# Na2Se (antifluorite): which strain along [001] under uniaxial stress gave the uniaxial stress we were after

We used UPET 0.3.1 with PET-OMAD-S to work out which strain along [001] under uniaxial stress gave Na2Se (antifluorite) a uniaxial stress of 0.5 GPa, allowing 0.1 GPa either way. Only the settings -3, -1.5, +1.5 and +3 % are admissible for the calculations.

We opened with a run at -3 %. It returned -1.1 GPa. At this point the value was too low. We knew that more stretching needs more tensile stress, so we moved to -1.5 %, which gave -0.5 GPa. From the last two runs, a linear estimate gave about +1.0 %. We could not run exactly there, so we took +1.5 % and got 0.5 GPa. That landed within the tolerance, which ended the search.

The table below lists every run described above, in the order they were made.

| strain (%) | uniaxial stress (GPa) |
|---|---|
| -3 | -1.1 |
| -1.5 | -0.5 |
| 1.5 | 0.5 |